Selecting by density of states near the Fermi level among crystals that contain boron

Among 14 crystals that contain boron, I wanted to find one with a density of states near the Fermi level of 0.35 states/eV per atom, allowing 0.03 states/eV per atom. Rather than calculating all of them, I computed the density of states near the Fermi level with PBEsol in Elk for one candidate after another. Before these calculations, I relaxed the structures with a different method, PBE.

The table below gives the mean atomic mass of every candidate, which was known before the search began.

| candidate | structure | mean atomic mass (u) |
|---|---|---|
| YB6 | Pm-3m | 22.0 |
| InBAs2 | P3m1 | 68.9 |
| AlBSbP | Pmm2 | 47.6 |
| TaReB | Fmmm | 126.0 |
| NiB | CsCl type | 34.8 |
| BSb | CsCl type | 66.3 |
| TiReB | Fmmm | 81.6 |
| Hf4Mo2BN | P-3m1 | 116.3 |
| OsBC | P-6m2 | 71.0 |
| Zr4Mo2BN | P-3m1 | 72.7 |
| LaB6 | Pm-3m | 29.1 |
| ReB4 | Immm | 45.9 |
| MgNi3B | Pm-3m | 42.2 |
| NbReB | Fmmm | 96.6 |

My choice is guided by earlier results for crystals that contain boron, in which those with a higher mean atomic mass mostly also show a higher density of states near the Fermi level. A first calculation, for YB6, gives 0.12 states/eV per atom. Too low. The next choice is therefore AlBSbP, with a higher mean atomic mass of 47.6 u. Its result is 0.30 states/eV per atom. This is too low, so I turned to a crystal with a higher mean atomic mass: BSb, whose mean atomic mass is 66.3 u. It gives 0.48 states/eV per atom. In all, I made three runs in this search. On the evidence of those runs and of the rule by which candidates were chosen, the crystal I was seeking should have a mean atomic mass between 47.6 u and 66.3 u, but no candidate left untried lies in that interval. The closest value among my results was 0.30 states/eV per atom, obtained for AlBSbP.